Using the unnamed code and PBEsol, a series of runs was performed on PbBi2Te4 (single layer) to locate the share of Bi replaced by Sb at which its band gap equals 0.77 eV within 0.01 eV. Results can be obtained at 0, 16.7, 66.7, 83.3 and 100 %, but not at intermediate or further settings.

Starting at 0 %, the calculation returns 0.98 eV. With the first run at the outermost setting and its value too high, only settings on the opposite side are left to consider. The next run, at 66.7 %, gives 0.82 eV. A linear estimate from the last two results places the target near 88 %, so the next run is made at 83.3 %, yielding 0.77 eV. The result is within the tolerance, so no further runs are needed. The search required three runs in total.